Which of 15 crystals of three elements has a minimum direct gap of 4.0 eV, within 0.2 eV? We calculate the minimum direct gap for one candidate at a time. Each run uses HSE06 in VASP. Structure relaxation was done separately, with PBE. The table below lists the candidates with their known mean atomic mass.

| candidate | structure | mean atomic mass (u) |
|---|---|---|
| NbAlO4 | Cmmm | 30.65 |
| LiNbO3 | P4mm | 29.57 |
| Ga4As3P | P3m1 | 66.83 |
| TaNbO5 | Pm | 50.55 |
| NaSnP | P6_3mc | 57.56 |
| MgZn3Se4 | P3m1 | 67.04 |
| CdSnSe2 | P3m1 | 97.27 |
| Sc3GaN4 | Pmm2 | 32.58 |
| Ti2GeO6 | C2 | 29.37 |
| Rb3ScI6 | Fm-3m | 106.28 |
| MgZn3F8 | Immm | 31.04 |
| Mg2As2O7 | C2/m | 28.22 |
| MgZrN2 | R-3m | 35.89 |
| In5As3P2 | R3m | 86.08 |
| Ge3Sn3N8 | R3 | 49.01 |

For crystals of three elements, earlier results link two properties. A higher mean atomic mass mostly comes with a smaller minimum direct gap. We pick candidates with this in mind.

We start with Ti2GeO6. The result is 5.4 eV. We are above the target. Next is Ge3Sn3N8, with a higher mean atomic mass of 49.01 u. Its result is 1.7 eV. By a straight line through the last two results, we need a mean atomic mass of about 36.80 u. MgZrN2 has 35.89 u, the nearest value left. Its result is 3.2 eV. The result is below the target. The next candidate should have a lower mean atomic mass. We take LiNbO3, whose mean atomic mass is 29.57 u. It gives 4.1 eV. This is the crystal we were looking for. The search stops here.